Target: a formation energy of -1.2577 eV/atom, within 0.1000 eV/atom, among 13 crystals of space group Amm2. Each candidate is calculated separately with vdW-DF in SIESTA.

For reference, the mean atomic mass of each candidate, known beforehand:

| candidate | mean atomic mass (u) |
|---|---|
| ScNbPb2O6 | 65 |
| Ag2Au2TeSe | 136 |
| RuWO5 | 52 |
| Zr2HfTiO8 | 45 |
| Hf2SnPbO6 | 78 |
| WMoO5 | 51 |
| CaHf2SnO6 | 61 |
| IrWO5 | 65 |
| SrHf2SnO6 | 66 |
| TaWO5 | 64 |
| ScTaPb2O6 | 74 |
| Zr2HfTiSe8 | 87 |
| Na2Au2TeSe | 108 |

The choice leans on earlier results for crystals of space group Amm2, where a higher mean atomic mass has mostly meant a higher formation energy. Starting with CaHf2SnO6, the calculated formation energy is -3.2097 eV/atom. The result is below the target, so the next candidate should have a higher mean atomic mass. Na2Au2TeSe has 108 u and comes out at -0.5407 eV/atom. A straight line through the last two results puts the target at a mean atomic mass of about 95 u. Among the remaining candidates, Zr2HfTiSe8 comes nearest, at 87 u. It gives -1.2577 eV/atom. So this crystal is the one, and no further candidates need checking.